**Searching crystals that contain aluminium for a chosen Debye temperature**

The aim was to find, among 12 crystals that contain aluminium, one whose Debye temperature is 396 K to within 20 K, calculating candidates one after another with MACE-MPA-0 in MACE 0.3.16. The table below lists the mean nearest-neighbour distance of each candidate, as known from earlier calculations.

| candidate | structure | mean nearest-neighbour distance (Å) |
|---|---|---|
| HfTiAlCuO6 | R3 | 1.9390 |
| AlGa2In2Sb2As3 | Cm | 2.5619 |
| ScAl2GaN4 | P-42m | 1.9498 |
| AlCo4Ge3 | R3 | 2.3714 |
| Li3AlGa2O6 | P31m | 1.8138 |
| Sc2AlN3 | P-3m1 | 2.1728 |
| Al4NiRhMo2 | R-3m | 2.5808 |
| Al2GaB3P6 | P3m1 | 2.1043 |
| Al3GaPt2 | Pn-3m | 2.5762 |
| Al3GaSb2As2 | Amm2 | 2.5458 |
| AlGa4N5 | I-4 | 1.9336 |
| NaAlH4 | I-4m2 | 1.7729 |

In earlier results for crystals that contain aluminium, the Debye temperature was mostly lower where the mean nearest-neighbour distance was larger. The search uses this as a guide. The first candidate is Sc2AlN3, whose Debye temperature comes out as 879 K. Too high, so a larger mean nearest-neighbour distance was needed next. Al4NiRhMo2, with a mean nearest-neighbour distance of 2.5808 Å, yields 386 K. This is within the tolerance, so the crystal sought has been found after two runs.